## Biaxial strain in the (001) plane and the mean nearest-neighbour distance of Si2Ge (Imm2)

The target is a mean nearest-neighbour distance of 2.359 Å for Si2Ge (Imm2), within 0.001 Å. To find the biaxial strain in the (001) plane that gives it, runs with PET-OMAD-S in UPET 0.3.1 were made. Runs are restricted to -0.8, 0, +0.8 and +1.6 %, and no intermediate settings can be computed.

Starting at 0 %, the calculation yields 2.365 Å.
It is known that stretching a crystal usually moves its atoms apart. As the current value is too high, the next setting is −0.8 %, and it gives 2.359 Å.
That is close enough to 2.359 Å, so the search stops after two runs.